The question here is at which biaxial strain in the (11-20) plane the maximum zone-centre phonon frequency without LO shift of MgSnN2 (R3m) comes to 668 cm⁻¹, to within 2 cm⁻¹. Calculations with PET-MAD-S 1.6 in UPET 0.3.1 are used to find it. The settings open to us are limited to 0, +1, +2 and +3 %, so only these can be considered.

We start with 0 % and obtain 698 cm⁻¹. Too high at the first, end-of-range setting. That leaves settings on one side only. The next, +2 %, gives 679 cm⁻¹. If we draw a straight line through the last two results, it meets the target near +3.2 %. We therefore run at +3 %, the closest available setting, and obtain 667 cm⁻¹. With this, the target of 668 cm⁻¹ is met within the tolerance, and we stop.

To close, the runs are set out below in the sequence in which they were done.

| strain (%) | max. phonon at Γ, no LO shift (cm⁻¹) |
|---|---|
| 0 | 698 |
| 2 | 679 |
| 3 | 667 |